Target: a volume per atom of 17.69 Å³ for Si (R-3), within 0.01 Å³. To get there, the strain along [0001] under uniaxial stress is changed and each run is calculated in UPET with PET-OMAD-S. The available settings are -1, -0.5, 0, +0.5 and +1 %, and no others can be run.

At 0 % the result is 17.63 Å³.

Stretching a crystal usually gives it more volume. With the value too low, that points to +0.5 % as the next setting. Result: 17.69 Å³.

That is within the tolerance of the target, so the search stops here.